The question for Zn2SeS (P3m1) is at which strain along [0001] under uniaxial stress its mean nearest-neighbour distance reaches 2.368 Å, within 0.001 Å. We answer it with PBEsol calculations in VASP. Keep in mind that the calculations can only be done at -1, -0.5, 0, +0.5 and +1 %.

At 0 %, the first result is 2.363 Å.

So far the result is too low. We know that stretching a crystal usually moves its atoms apart, so that points to +0.5 % as the next setting. It gives 2.366 Å.

A straight line through the last two runs reaches the target at about +0.83 %. The nearest available setting is +1 %, which gives 2.369 Å.

Good enough: it is inside the tolerance band around 2.368 Å, so no further runs are needed.

To keep things easy to follow, all runs so far are collected below in the order they were done.

```
strain (%)  mean nearest-neighbour distance (Å)
0                                         2.363
0.5                                       2.366
1                                         2.369
```